Finding a crystal with a given mean nearest-neighbour distance among crystals of three elements

The question was which of 12 crystals of three elements has a mean nearest-neighbour distance of 1.68 Å, within 0.03 Å. The mean nearest-neighbour distance was calculated with MS2 in GPAW, for one candidate at a time.

The following table lists the mean atomic mass of each candidate, as already known:

| candidate | structure | mean atomic mass (u) |
|---|---|---|
| CdGeAs2 | I-42d | 84 |
| TiSiO4 | F-43m | 23 |
| Mg4SiGe | P4/mmm | 33 |
| GaInP2 | P-4m2 | 62 |
| TaVC2 | P-6m2 | 64 |
| YScN2 | P3m1 | 40 |
| SbHF2 | P4/mmm | 40 |
| Cs2IBr | P4/mmm | 118 |
| GaBSb2 | P-4m2 | 81 |
| K2SiF6 | Fm-3m | 24 |
| KCaF3 | cubic perovskite | 27 |
| Al2SbAs | P3m1 | 63 |

For crystals of three elements, a higher mean atomic mass has been found in earlier results to go mostly with a larger mean nearest-neighbour distance. The choice was guided by this. For SbHF2, the first candidate, the mean nearest-neighbour distance came out as 2.11 Å. To bring the result down, TiSiO4 was taken next, as its mean atomic mass of 23 u is lower. It gave 1.66 Å. This crystal is therefore the one that was looked for, and the search was ended there.